The question is at which biaxial strain in the (0001) plane the mean nearest-neighbour distance of Si6SnC (R3m) reaches 2.1818 Å, within 0.0007 Å. I answer it with PBE calculations in VASP. The settings open to me are 0, +0.5, +1 and +1.5 %. Nothing in between can be run.

Starting point: 0 %, with a result of 2.1777 Å. The value so far is too low. Since stretching a crystal usually moves its atoms apart, I moved to +0.5 %, which gave 2.1822 Å. That meets the target within tolerance. I ended the search after two runs. Exactly 2.1818 Å would need about +0.456 %, interpolated between the runs.